Finding the thickness of a film with (001) faces that gives TiO2 (P2_1/c) the wanted electron affinity

The task is to find the thickness of a film with (001) faces at which the electron affinity of TiO2 (P2_1/c) reaches 4.983 eV, within 0.020 eV. We answer this with PBEsol calculations in Quantum ESPRESSO. The settings we are able to run are 4.9, 7.4, 9.9 and 12.3 Å, and no others.

The first setting is 4.9 Å, which gives 4.648 eV. The first run, at the outermost setting, gave a value that is too low. With that, the search can only move in one direction. Next comes 7.4 Å, with a result of 4.817 eV. Since the last step went the right way without reaching the target, we try 9.9 Å, further on, which gives 4.925 eV. We moved in the right direction but are not there yet. The next run, further on at 12.3 Å, gives 4.975 eV. This value is close enough to the target, and we stop after four runs.